### A crystal with a chosen Fermi velocity among crystals of space group P6/mmm

You wanted to know which of the 9 crystals of space group P6/mmm has a Fermi velocity of 5.65 ×10⁵ m/s, within 0.10 ×10⁵ m/s. Since the Fermi velocity has to be calculated for one candidate at a time, I ran them one after another with PBE in Elk. Before these calculations, the structures were relaxed with r2SCAN.

The mean atomic mass was known beforehand for all candidates, and I have listed it in the table below.

```
candidate	mean atomic mass (u)
Al2Mo	50.0
ScP2	35.6
BaSb2	127.0
ScB2	22.2
BaC2	53.8
ScC2	23.0
BaSi2	64.5
LaCu2	88.7
MoB2	39.2
```

Since earlier results for crystals of space group P6/mmm show that a higher mean atomic mass mostly comes with a lower Fermi velocity, I let this guide the choice.

The search began with ScB2, at 5.95 ×10⁵ m/s.

To bring the value down, the next candidate needed a higher mean atomic mass, so I took ScP2 (35.6 u), which gave 8.10 ×10⁵ m/s.

ScP2 did not behave as the rule of thumb suggested and moved the result away from the target. Evidently the mean atomic mass is not the whole story, and I kept going. Since the result was above the target, I moved to LaCu2, with a higher mean atomic mass of 88.7 u, and got 5.32 ×10⁵ m/s.

The value fell short, so I went on to BaSi2, whose mean atomic mass of 64.5 u is lower. It came out at 5.59 ×10⁵ m/s.

That matches 5.65 ×10⁵ m/s, so this crystal is the one the search was after.